The question was which biaxial strain in the (10-10) plane brings the volume per atom of PtPb (NiAs type) to 22.63 Å³, give or take 0.02 Å³. I answered it with PET-MAD-S 1.6 runs in UPET 0.3.1. Keep in mind that the settings are limited to -1, -0.5, 0, +0.5 and +1 %.

At 0 %, the result was 22.50 Å³. The value is too low. From physics, stretching a crystal usually gives it more volume. So the next run uses +0.5 %. The result is 22.60 Å³. The last step moved toward the target without reaching it. A run further along, at +1 %, gave 22.69 Å³. Neither +0.5 % nor +1 % is within the tolerance, though 22.63 Å³ lies between their results. They are neighbours, so nothing is left to try. The nearer one is +0.5 %, at 22.60 Å³. A linear estimate gives about +0.67 %.